We want the strain along a shortest lattice vector under uniaxial stress at which the ionisation energy of Ge2SeS (single layer) comes to 4.75 eV, give or take 0.01 eV, and we are finding it with LDA in CP2K 2026.2. We can carry out the calculations at 0, +1, +2 and +4 %, and at no other settings.

We started at 0 % and got 4.52 eV.

A value that is too low from the very end of the range narrows things down to one side. Our next run therefore used +1 %, and it returned 4.57 eV.

Following a straight line through the last two runs, the target should be near +4.6 %. At +4 %, the nearest setting available, we get 4.75 eV.

That result falls inside the tolerance, which completes the search.